**Target strain normal to the plane of Ga2InP3 (Imm2): search over biaxial strain in the (001) plane**

At which biaxial strain in the (001) plane does the strain normal to the plane of Ga2InP3 (Imm2) reach -1.8 %, within 0.2 %? This is determined by calculations with PBEsol in VASP 6.6.1. No settings other than -2, -1, +1 and +2 % were considered in the calculations.

A first run is made at -1 %. It gives 1.0 %. The next run used +1 %, which gave -1.0 %. This setting was chosen on the side indicated by physics, since a crystal that is stretched in a plane usually gets thinner across it and the preceding value was too high. The last two runs, joined by a straight line, place the target at about +1.8 %. At +2 %, the nearest setting available, -1.9 % is obtained. The deviation from the target is within the tolerance. The search was therefore closed.